Setting the density of states near the Fermi level of NbAl2Ru3 (P-3m1) by adjusting the thickness of a film with (10-10) faces

Using PBE as run in Quantum ESPRESSO, calculations are performed for NbAl2Ru3 (P-3m1) at several values of the thickness of a film with (10-10) faces until its density of states near the Fermi level lies within 0.03 states/eV per atom of 1.17 states/eV per atom. Only the settings 3.8, 7.5, 11.3 and 15 Å are available for the runs.

The initial run is made at 7.5 Å and gives 0.61 states/eV per atom. This is too low, and a single run does not show which way the setting should move, so a second run is made at 15 Å. It gives 0.57 states/eV per atom. The direction of the last step was wrong, and so the next setting is taken on the other side. At 3.8 Å, the calculation gives 1.18 states/eV per atom. With this result the target of 1.17 states/eV per atom is met within the tolerance, and the search ends.

Each of the runs mentioned above is listed in the table that follows, in the order of calculation.

| thickness (Å) | DOS within 0.2 eV of the Fermi level (states/eV per atom) |
|---|---|
| 7.5 | 0.61 |
| 15 | 0.57 |
| 3.8 | 1.18 |